Search among crystals of space group P3m1 that contain sulfur for a wanted density

Question: which of 11 crystals of space group P3m1 that contain sulfur has a density of 5.1 g/cm³, within 0.1 g/cm³? The density is calculated for one candidate at a time with Stillinger-Weber in LAMMPS.

Candidates with their known mean atomic mass:

```
candidate   mean atomic mass (u)
Cd3Hg3SeS5                    98
Cd3HgS4                       83
Zn5HgSe2S4                    68
Zn6TeSe2S3                    65
Hg6TeSeS4                    128
CdHg3Se2S2                   117
CdHg3TeS3                    117
Cd4TeSeS2                     90
Hg8Te4Se3S                   149
Zn5Hg3S8                      74
Zn6Hg2SeS7                    69
```

Among crystals of space group P3m1 that contain sulfur, those with a higher mean atomic mass have mostly had a higher density in earlier results. The choice follows this trend.

Run 1: Zn6Hg2SeS7. Result 5.3 g/cm³. The result is too high. The next candidate is Zn6TeSe2S3, with a lower mean atomic mass of 65 u. It gives 4.8 g/cm³. Being below the target, this result points to a crystal with a higher mean atomic mass. Zn5HgSe2S4, whose mean atomic mass is 68 u, gives 5.2 g/cm³. This crystal meets the target within tolerance, found after three runs. End of search.